Using PBE in the unnamed code, we search for the isotropic strain at which the shortest interatomic distance of InN (wurtzite) equals 2.143 Å, give or take 0.005 Å. Since calculations could be done at -5.62, -4.52, -2.54, -1.99, -1.1 and 0 % only, the question must be answered among these values.

The search opens with a run at 0 %, which gives 2.183 Å. −2.54 % is the next choice: the value is too high, and stretching the lattice lengthens the bonds. It yields 2.128 Å. Drawing a straight line through the last two results, we expect the target near −1.85 %. We therefore run at −1.99 %, the closest available setting, and obtain 2.140 Å. The result is therefore acceptable and no further runs are needed.